Among 9 crystals of space group P-6m2, we seek one with a Debye temperature of 103.91 K within 9.00 K. The Debye temperature is calculated for one candidate at a time with MACE-MPA-0 in MACE.

The candidates and their known mean atomic mass are listed as follows.

```
candidate   mean atomic mass (u)
La2GaInNi8                    78
Sr2Au2AsP                    113
Ni6WMo                        79
InAu6Sn                      177
Ni4Bi3Sb                     123
InNi6Sn                       73
In2CO                         64
Sc2ZnGeO6                     32
TaMoC2                        75
```

As earlier results for crystals of space group P-6m2 show, candidates whose mean atomic mass is higher usually have a Debye temperature that is lower. The search is steered by this trend. The initial candidate, Sc2ZnGeO6, returns a Debye temperature of 446.50 K. This result is too high, so a crystal with a higher mean atomic mass is chosen next: InAu6Sn, with a mean atomic mass of 177 u. It gives 99.36 K. This crystal is therefore the one sought, and the search ends after two runs.